# Searching among films that contain hafnium for a wanted ionisation energy

Out of 13 films that contain hafnium, we look for a crystal whose ionisation energy comes to 7.049 eV, allowing 0.200 eV. Its ionisation energy is computed candidate by candidate with HSE06@PBE in GPAW. Before these calculations, the crystal structures had been relaxed with a different method, namely PBEsol.

Each candidate's band gap is available from earlier calculations, and the table that follows sets these values side by side.

| candidate | crystal structure | film | band gap (eV) |
|---|---|---|---|
| HfSiO4(110) | I4_1/amd | 7.0 Å | 6.08 |
| Hf3Ge2O10(001) | – | 8 Å, Ge at the surface | 4.33 |
| HfGeO4(100) | I-4m2 | 5.7 Å | 4.26 |
| ZrHfSO3(010) | – | 10 Å, S at the surface | 3.70 |
| HfSnO4(010) | Cmmm | 13.6 Å | 3.67 |
| HfC(110) | zinc blende | 7.1 Å | 1.03 |
| BaLaHfBiO6(001) | – | 9 Å, Bi at the surface | 4.21 |
| HfSO(001) | P2_13 | 8.4 Å | 3.31 |
| HfSiC2(11-20) | P3m1 | 8.3 Å | 1.77 |
| KLaHf2O6(100) | I-42m | 11.4 Å | 5.54 |
| SrHfO3(100) | I4/mcm | 5.7 Å | 5.09 |
| Y2HfSiO7(010) | Cm | 9.2 Å | 5.50 |
| HfNF(110) | half-Heusler | 12.7 Å | 4.32 |

Since earlier results for films that contain hafnium show that a larger band gap mostly goes with a higher ionisation energy, the band gap of each candidate serves as a guide in choosing which one to try.

1. The first candidate is HfC(110), and its ionisation energy comes out as 3.727 eV.
2. Since the value lies below the target, we turn to a crystal with a larger band gap, namely BaLaHfBiO6(001) with 4.21 eV, and obtain 6.351 eV.
3. The linear estimate based on the two most recent results is a band gap of about 5.06 eV. SrHfO3(100) comes closest among the remaining crystals, at 5.09 eV, and gives 6.505 eV.
4. The result falls short of the target. We therefore choose KLaHf2O6(100), with its larger band gap of 5.54 eV, and the calculation gives 7.090 eV.

This is within the tolerance around the target of 7.049 eV, so the crystal sought has been found.